Search over biaxial strain in the (0001) plane for a chosen mean nearest-neighbour distance of Mo2TeSeS2 (P3m1)

Calculations with r2SCAN+rVV10 in VASP are used to find the biaxial strain in the (0001) plane at which Mo2TeSeS2 (P3m1) has a mean nearest-neighbour distance of 2.487 Å, within 0.001 Å. Only the settings -3, -2, -1 and 0 % are supported for runs.

The search starts at -1 %, where the result is 2.479 Å. The current value is too low. Since stretching a crystal usually moves its atoms apart, the next run uses 0 %, which gives 2.487 Å. This is within the tolerance of the target, and the search ends after two runs.